The task was to find the share of N replaced by P at which the mean nearest-neighbour distance of BN (single layer) reached 1.51 Å, within 0.02 Å. This was answered with calculations using PBE in VASP. Runs were limited to 0, 25, 50, 75 and 100 %, and the answer was sought among these settings only.

A first run was made at 75 %. It gave 1.65 Å.

Because the value was too high and one run could not tell the direction, the next run was placed at 100 %. It gave 1.85 Å.

Drawing a straight line through the last two results gave about 58 % for the target. The run at 50 %, the nearest possible setting, gave 1.56 Å.

The change was in the right direction but too small, so we went on to 25 % and obtained 1.52 Å.

That result was close enough to 1.51 Å, so the search stopped after four runs.